Question: which of these 10 silicon vacancies in crystals that contain carbon reaches a defect formation energy of 3.112 eV, within 0.200 eV? I answer it by calculating candidates one by one with PBE in GPAW 26.7.0.

I start from the maximum shifts of a host atom found in earlier calculations, listed here for each candidate.

```
candidate   crystal structure                                                defect  max. shift of a host atom (Å)
Si7Ge2C3                   Cm            Si vacancy (site 7 of 7), cell of 35 atoms                            0.4
Si2SnC3                  P3m1            Si vacancy (site 2 of 2), cell of 23 atoms                            0.4
Si5Ge3C2                   C2            Si vacancy (site 2 of 3), cell of 29 atoms                            0.4
Si5C                     C2/m            Si vacancy (site 4 of 5), cell of 23 atoms                            1.6
NbSi5C6                  P3m1            Si vacancy (site 5 of 5), cell of 47 atoms                            0.2
Si6SnC                    R3m  Si vacancy (next to 3 Si and 1 Sn), cell of 31 atoms                            0.9
ZrSi5C6                    R3            Si vacancy (site 3 of 3), cell of 23 atoms                            0.2
Si6Ge5C                  P3m1            Si vacancy (site 3 of 6), cell of 35 atoms                            0.4
Si3GePb3C5               P3m1            Si vacancy (site 3 of 3), cell of 35 atoms                            0.6
MoSi3C4                  P3m1            Si vacancy (site 1 of 3), cell of 31 atoms                            0.3
```

Earlier results for silicon vacancies in crystals that contain carbon show that those with a larger maximum shift of a host atom mostly have a lower defect formation energy. I use this to choose the next candidate. My first choice is the Si vacancy in Si3GePb3C5, which gives 0.553 eV. To bring the value up I need a smaller maximum shift of a host atom, so I calculate the Si vacancy in NbSi5C6 (0.2 Å) and find 5.279 eV. To bring the value down I need a larger maximum shift of a host atom, so I calculate the Si vacancy in Si7Ge2C3 (0.4 Å) and find 2.990 eV. That matches the target of 3.112 eV within the tolerance, so I stop here.